Among 13 crystals of space group C2/m, which reaches a band gap of 5.438 eV to within 0.200 eV? Calculations with GPAW at the HSE06@PBE level, one crystal at a time, decide it. Relaxation of the structures was done earlier with PBEsol. Known values of the mean atomic mass for the candidates:

```
candidate	mean atomic mass (u)
Pb2OF5	66
BaSr3F8	46
SnSiO4	35
Sr2CN2Cl2	41
Pb5TeSe4	148
PtSn3Se4S4	83
WSn2O5	63
Li5TaO5	27
ZrSi3O8	25
Y2InN3	56
Y2Si2O7	31
Sr2TaAlO6	48
YGaInN3	53
```

Among crystals of space group C2/m, a higher mean atomic mass has mostly gone with a smaller band gap in earlier results. The choice follows this.

Starting with Li5TaO5, the band gap comes out as 5.689 eV. Too high. Next is Y2Si2O7, with the higher mean atomic mass of 31 u, giving 6.692 eV. The result for Y2Si2O7 moved away from the target, against the rule of thumb, so the mean atomic mass is not all that counts. The search continues. Since the value is too high, we pick Sr2TaAlO6 with its higher mean atomic mass (48 u) and obtain 5.518 eV. The target, 5.438 eV, is met within tolerance, so the search ends with this crystal after three runs.